## Finding the biaxial strain in the (001) plane at which Cd3Te2Se (Imm2) has a desired volume per atom

Using VASP with PBEsol, we searched for the biaxial strain in the (001) plane that brought the volume per atom of Cd3Te2Se (Imm2) to 32.255 Å³, within a tolerance of 0.020 Å³. Only the settings 0, +0.75, +1.5 and +2.25 % were available for the calculations.

We started at 0 % and obtained 32.114 Å³. Because stretching a crystal usually gives it more volume and the last result was too low, the search proceeded to +1.5 %. This run gave 32.377 Å³.

A straight line through the last two runs reached the target at about +0.80 %. The nearest available setting, +0.75 %, gave 32.250 Å³. This met the target of 32.255 Å³ within the tolerance, completing the search after three runs.